A band gap of 2.66 eV, within 0.10 eV, is the target for a search among 13 crystals that contain tin. The calculations use revPBE in GPAW 26.7.0, one candidate after another. The crystal structures were relaxed with PBE beforehand. The mean atomic mass of each candidate is already known:

```
candidate          mean atomic mass (u)
Cd3Pt3SnSb (Pmm2)                 145.4
Ti2SnPb3O9 (Cm)                    65.3
SnGeSiC (Pmm2)                     57.9
K2SnI6 (P4/mnc)                   106.5
K2SnCl6 (P4/mnc)                   45.5
SnSe2 (Fd-3m)                      92.2
Sc2Sn2Te5 (Cm)                    107.3
Sn4Te2SeS (Pmm2)                  105.1
SiGeSn2O8 (Pmmm)                   38.8
Si2SnO6 (C2)                       30.1
Ba3HfSn2O9 (Cmmm)                  64.8
GeSn2C (R3m)                       80.5
K2SnBr6 (P4/mnc)                   75.1
```

Among crystals that contain tin, a higher mean atomic mass has mostly gone with a smaller band gap in earlier results, and the search uses this as a guide.

The search starts with Si2SnO6, which gives 3.40 eV. The value is too high. With a higher mean atomic mass of 45.5 u, K2SnCl6 is next and gives 2.73 eV. This is the crystal that was looked for, and the search stops here.